Search over strain along [100] under uniaxial stress for a target density in GaInSbAs (Pmm2)

The aim is to determine the strain along [100] under uniaxial stress for which GaInSbAs (Pmm2) attains a density of 5.36 g/cm³, within a tolerance of 0.01 g/cm³. The calculations are carried out in GPAW with PBE. Calculations are available only at the following settings: -2.4, -1.2, 0, +1.2 and +2.4 %.

A first calculation at 0 % returns 5.33 g/cm³.

So far the result is too low. It is known that stretching a crystal usually lowers its density. The search therefore moves to -2.4 %, which yields 5.40 g/cm³.

A linear estimate based on the last two results places the target near -1.0 %. The closest setting that can be used is -1.2 %, and it yields 5.36 g/cm³.

This is close enough to the target of 5.36 g/cm³ to satisfy the tolerance. The search therefore ends, having required three runs.

Each of the preceding runs appears below, listed in the order of calculation.

| strain (%) | density (g/cm³) |
|---|---|
| 0 | 5.33 |
| -2.4 | 5.40 |
| -1.2 | 5.36 |